Setting pressure to reach a given volume per atom in HfWN2 (P-6m2)

The pressure giving HfWN2 (P-6m2) a volume per atom of 10.563 Å³ (within 0.010 Å³) is sought. Each run uses r2SCAN in VASP 6.6.1. Runs are available only at 0, 2, 4 and 8 GPa.

The first calculation, at 0 GPa, gives 10.825 Å³.

2 GPa was chosen next because pressure lowers the volume per atom and the value so far is too high. It gives 10.756 Å³.

Estimate by straight line: 7.6 GPa. Next run at 8 GPa: 10.564 Å³.

The result is close enough to 10.563 Å³. Search ends.